# Tuning the volume per atom of Ga4As3P (Pm) by pressure

At which pressure does the volume per atom of Ga4As3P (Pm) come to 21.70 Å³, within 0.03 Å³? The question is addressed by calculations with PBEsol, carried out in VASP. Because the runs were restricted to 0, 0.5, 1, 1.5 and 2 GPa, intermediate settings are not considered here.

The first run, at 2 GPa, gives 21.42 Å³. It is known that pressure lowers the volume per atom. With the current value too low, the search therefore continues at 1.5 GPa, where the result is 21.55 Å³. A straight line through the last two runs reaches the target at about 0.92 GPa. The nearest available setting is 1 GPa, which gives 21.69 Å³. The result is close enough to the target value of 21.70 Å³, so the search ends after three runs.

A complete record of the runs, in the order they were made, is given below.

| pressure (GPa) | volume per atom (Å³) |
|---|---|
| 2 | 21.42 |
| 1.5 | 21.55 |
| 1 | 21.69 |